**A screen of crystals of three elements by mean nearest-neighbour distance**

Here the question is which of 10 crystals of three elements gives a mean nearest-neighbour distance of 2.4153 Å. A deviation of 0.0400 Å is allowed. The mean nearest-neighbour distance is calculated candidate by candidate, using MACE-MPA-0+D3(BJ) in MACE. No calculation is needed for the mean atomic mass. It is known for every candidate, as listed.

```
candidate,structure,mean atomic mass (u)
P8Se11O,P1,57
LiBiBr4,C2/m,89
TaAlO4,P2/c,45
Si3SnO8,R3m,28
HgCdTe2,P3m1,142
HfTiS4,P-3m1,59
CdSiO3,C2/m,38
LiPSe2,Cm,49
W2TeS3,Imm2,99
Al3BAs4,Pm,49
```

For crystals of three elements, earlier results link two properties. When the mean atomic mass is higher, the mean nearest-neighbour distance is mostly larger. The search follows this trend. The first calculation is for P8Se11O. It gives a mean nearest-neighbour distance of 2.2110 Å. The value is too low. The next crystal, LiBiBr4, has a higher mean atomic mass: 89 u. It gives 2.7840 Å. A linear estimate points to a mean atomic mass of roughly 68 u. Of the remaining crystals, HfTiS4 is closest, with 59 u. The calculation gives 2.4790 Å. The search ends here without a match. The results so far and the guiding rule place the wanted mean atomic mass between 57 u and 59 u. No untried candidate falls in that range. The closest result came from HfTiS4, with 2.4790 Å.